## Candidates among crystals of space group R-3m that contain sulfur for a required minimum direct gap

To find which of 9 crystals of space group R-3m that contain sulfur has a minimum direct gap of 0.89 eV within 0.04 eV, calculations with vdW-DF-cx in SIESTA were carried out candidate by candidate.

The following table gives the known mean atomic mass of every candidate.

```
candidate	mean atomic mass (u)
AgBiS2	95.2
Pb4Sb2Te2S5	114.4
Pb2SeS	131.4
Pb5Te2S3	138.7
NaBiS2	74.0
GaS	50.9
GaCuS2	49.3
Pb2TeS	143.5
SnS2	60.9
```

Earlier results for crystals of space group R-3m that contain sulfur show that those with a higher mean atomic mass mostly have a smaller minimum direct gap. This relation was used to guide the choice of candidates.

1. The search was begun with Pb5Te2S3, for which 0.52 eV was obtained.
2. This result is too low, so a candidate with a lower mean atomic mass was taken next: Pb4Sb2Te2S5, with a mean atomic mass of 114.4 u. It gave 0.26 eV.
3. For Pb4Sb2Te2S5, the value departed from the target, showing that the mean atomic mass is not all that matters. The search went on. As the value fell short of the target, SnS2, whose mean atomic mass is lower at 60.9 u, was calculated next and gave 0.91 eV.

Since the result corresponds to the target of 0.89 eV, this crystal was taken as the one sought.